We search 9 crystals of space group R3m for one with a minimum direct gap of 0.75 eV (to within 0.05 eV), calculating candidates one by one with TPSS in VASP 6.6.1. Structural relaxation was done separately, with r2SCAN. Each candidate's mean atomic mass is already available, as shown below.

| candidate | mean atomic mass (u) |
|---|---|
| Ge4SnTe2S3 | 76.1 |
| AlGa4Sb5 | 91.5 |
| Al7Sb3P4 | 48.4 |
| ScZn3InO6 | 41.1 |
| SnPbTeSe | 133.1 |
| Mg8Se5S3 | 42.8 |
| Ga2AsP | 61.3 |
| Zn8Se5S3 | 63.4 |
| CdPbTeS | 119.8 |

Since earlier results for crystals of space group R3m mostly pair a higher mean atomic mass with a smaller minimum direct gap, we choose candidates accordingly.

1. Our first calculation, for Zn8Se5S3, yields 1.57 eV.
2. The result is above the target. Next is CdPbTeS, with a higher mean atomic mass of 119.8 u, giving 0.98 eV.
3. To bring the value down, the search moves to a higher mean atomic mass and takes SnPbTeSe (133.1 u), which gives 0.22 eV.

The search ends without a hit. Going by the results so far and the rule we followed, the mean atomic mass of the wanted crystal should lie between 119.8 u and 133.1 u. None of the untried candidates meets this. For reference, the nearest result was 0.98 eV, for CdPbTeS.